### Locating the share of S replaced by N at which Sc2SnS4 (P4/mmm) attains a given density of states near the Fermi level

The aim here is to find the share of S replaced by N for which Sc2SnS4 (P4/mmm) has a density of states near the Fermi level of 0.322 states/eV per atom, within 0.009 states/eV per atom, using PBEsol calculations in SIESTA. The calculations start from structures that had been relaxed with r2SCAN. Runs are limited to 0, 6.25, 12.5 and 25 %, and no intermediate settings are available.

The initial calculation at 6.25 % yields 0.294 states/eV per atom. This is too low, and a single run does not show which way to go, so a second run is made at 25 %. It gives 0.140 states/eV per atom. From the last two runs, a linear estimate puts the target at roughly 2.8 %. The run at 0 %, the nearest available setting, gives 0.319 states/eV per atom. The result is within the tolerance of the target value, so no further runs are needed.